A value of the pressure is sought for which MgO (rock salt) has a density of 3.823 g/cm³, within 0.010 g/cm³. The density is calculated with PBEsol using VASP. No settings other than 0, 3, 6 and 12 GPa are available for runs.

The first run, at 0 GPa, gives 3.588 g/cm³.

The current value being too low, the next setting is taken on the side indicated by the fact that pressure raises the density. At 3 GPa, 3.653 g/cm³ is found.

The last two runs, joined by a straight line, put the target at roughly 10.8 GPa. The run is made at 12 GPa, the nearest available setting, and gives 3.829 g/cm³.

With this result inside the tolerance, the search is complete after three runs.